At which thickness of a film with (110) faces does the electron affinity of AlAs (zinc blende) reach 4.253 eV? We allow a tolerance of 0.030 eV and find the answer with PBE+D3(BJ) calculations in GPAW. Only the following settings are open to us for calculations: 4.1, 8.1, 12.2 and 16.2 Å. Any answer must come from one of these.

Our first calculation is at 4.1 Å, and the result is 3.738 eV. A value that is too low at an extreme setting narrows the search a good deal: only the settings on one side are left. Following this, we move on to 8.1 Å. The calculation gives 4.238 eV. We have reached 4.253 eV within the tolerance, and the search ends here.